Screening of crystals that contain niobium for density

The search seeks, among 11 crystals that contain niobium, one with a density of 6.22 g/cm³ to within 0.10 g/cm³, calculating each candidate in turn with GFN1-xTB in tblite.

For each candidate the mean atomic mass is known beforehand:

| candidate | structure | mean atomic mass (u) |
|---|---|---|
| NbW3Se2S6 | P3m1 | 82.89 |
| NbW3S8 | P6_3/mmc | 75.08 |
| TiNbMo2S8 | P3m1 | 49.10 |
| NbW2MoS8 | P3m1 | 67.75 |
| NbSi3Ge2C2 | Cm | 43.31 |
| NbWMo2S8 | P3m1 | 60.43 |
| Nb2Mo2SeS7 | P3m1 | 56.76 |
| NbMo3Se7S | P3m1 | 80.47 |
| NbRu3O8 | R-3 | 43.68 |
| TaNbW2S8 | Cmmm | 74.83 |
| Nb5S4 | I4/m | 65.86 |

The choice is guided by earlier results for crystals that contain niobium, in which the density is mostly higher where the mean atomic mass is higher.

The first candidate, NbMo3Se7S, gives a density of 7.00 g/cm³. The value is too high. NbW2MoS8 is calculated next, because its mean atomic mass of 67.75 u is lower. The result is 6.62 g/cm³. From the last two results, a linear estimate gives a mean atomic mass of about 54.36 u. The closest candidate left is Nb2Mo2SeS7 (56.76 u), which gives 5.48 g/cm³. A straight line through the last two results puts the target at a mean atomic mass of about 63.89 u. Of those left, Nb5S4 comes nearest (65.86 u) and gives 6.26 g/cm³. The search ends here, as this crystal fulfils the requirement.